Finding the biaxial strain in the (001) plane at which the mean nearest-neighbour distance of WMo (Cmmm) is 2.6666 Å, within 0.0060 Å, took several PET-OMat-S calculations in UPET, which I describe below. Runs are possible only at -4.5, -3, -1.5 and 0 %, so that is the set of settings to choose from.

The first run, at 0 %, gave 2.7473 Å.
The value so far was too high, and since stretching a crystal usually moves its atoms apart, the next setting had to lie on the side that corrects this. I chose −3 %, which gave 2.6675 Å.
Since this lies within the tolerance, the search was complete after two runs.